The goal is a density of 5.437 g/cm³, with a tolerance of 0.300 g/cm³. We go through 8 crystals of three elements one at a time and calculate the density with PW91 in ABINIT.

We already know the mean atomic mass of each candidate. The values follow.

```
candidate                  mean atomic mass (u)
PbTiO3 (P4mm)                              60.6
Na3LiH4 (Pm-3m)                            10.0
NaLi3H4 (Pm-3m)                             6.0
MoSiC2 (R3m)                               37.0
Cd3Te2S (I-4m2)                           104.1
WSiC2 (R3m)                                59.0
PbTiO3 (cubic perovskite)                  60.6
Al3AsP2 (P3m1)                             36.3
```

The choice follows a trend in earlier results for crystals of three elements: where the mean atomic mass is higher, the density is mostly higher as well.

1. A calculation on WSiC2 opens the search and returns 8.328 g/cm³.
2. The result lies above the target. We move to a lower mean atomic mass and take Al3AsP2 (36.3 u), which yields 2.776 g/cm³.
3. We next calculate MoSiC2, whose mean atomic mass of 37.0 u lies nearest to the estimate of about 47.2 u from a straight line through the last two results. It gives 5.245 g/cm³.

This crystal matches the target of 5.437 g/cm³, so no further candidate is needed.